At which biaxial strain in the (110) plane does the volume per atom of GaMo3 (Pm-3n) reach 14.63 Å³, within 0.03 Å³? Calculations with PBEsol in VASP answer this. The choice of setting is limited to -1.2, 0, +1.2 and +2.4 %.

First run: 0 %. Result: 14.84 Å³. The value so far is too high. We know that stretching a crystal usually gives it more volume. So the next setting is −1.2 %. It gives 14.63 Å³. The value lies within the tolerance, so we stop.